Determination of the strain along [100] under uniaxial stress at which Ga2Ni3Sb2 (C2/m) reaches a specified density

The question addressed here is what strain along [100] under uniaxial stress gives Ga2Ni3Sb2 (C2/m) a density of 7.733 g/cm³, within 0.010 g/cm³. It is answered by a sequence of PET-OMat-S calculations in UPET 0.3.1. Calculations are available only at the following settings: -1.5, 0, +1.5 and +3 %.

The search begins at 0 %, where the result is 7.794 g/cm³. So far the result is too high. It is known that stretching a crystal usually lowers its density. The search therefore moves to +3 %, which yields 7.664 g/cm³. A linear estimate based on the last two results places the target near +1.4 %. The closest setting that can be used is +1.5 %, and it yields 7.727 g/cm³. This value meets the target of 7.733 g/cm³ within the tolerance, which concludes the search.

The runs described above are listed below in the order in which they were carried out.

| strain (%) | density (g/cm³) |
|---|---|
| 0 | 7.794 |
| 3 | 7.664 |
| 1.5 | 7.727 |